At which biaxial strain in the (0001) plane does Mg2SiGeO6 (R3) reach a minimum direct gap of 5.0 eV, within 0.1 eV? This is determined by calculations with LDA in GPAW. Structure relaxation was carried out with PBEsol prior to the calculations reported here. The permitted settings are -3.6, -2.4, -1.2 and 0 %. No other values can be requested.

A first calculation at -2.4 % gives 5.2 eV.

Too high. To find the direction, the next run is made at -1.2 %, giving 5.0 eV.

This value meets the target within the tolerance, and the search is finished after two runs.